### Pressure needed for a given maximum zone-centre phonon frequency without LO shift in InSe (P6_3/mmc)

Which pressure gives InSe (P6_3/mmc) a maximum zone-centre phonon frequency without LO shift of 233.3 cm⁻¹, within 0.5 cm⁻¹? Runs with HSE06+D3 in VASP settle it. The search is limited to 0, 0.5, 1 and 2 GPa, as runs at other settings are not possible.

The search starts at 2 GPa, with a result of 239.0 cm⁻¹. Starting at the extreme setting left a value that is too high. Every remaining setting lies on one side. The next run uses 0.5 GPa and gives 233.1 cm⁻¹. This is within the tolerance of the target, so the search ends. By interpolation, 233.3 cm⁻¹ itself corresponds to about 0.551 GPa.